Finding the biaxial strain in the (10-10) plane that sets the mean nearest-neighbour distance of Ga2AsP (P3m1)

Calculations with PET-OMat-S in UPET are used to locate the biaxial strain in the (10-10) plane at which the mean nearest-neighbour distance of Ga2AsP (P3m1) equals 2.3929 Å to within 0.0030 Å. Runs are available only at -3, -2, -1 and 0 %.

The search starts at 0 %, where the value is 2.4167 Å. The current value is too high, and stretching a crystal usually moves its atoms apart. This points to -1 % as the next setting. It gives 2.4019 Å.

A straight line through the last two runs reaches the target at about -1.6 %. The nearest available setting, -2 %, gives 2.3876 Å. The search ends without a match. Results for -2 % and -1 %, adjacent settings, lie on either side of 2.3929 Å, both outside the tolerance. The nearest is -2 % at 2.3876 Å. Interpolating linearly gives about -1.6 %.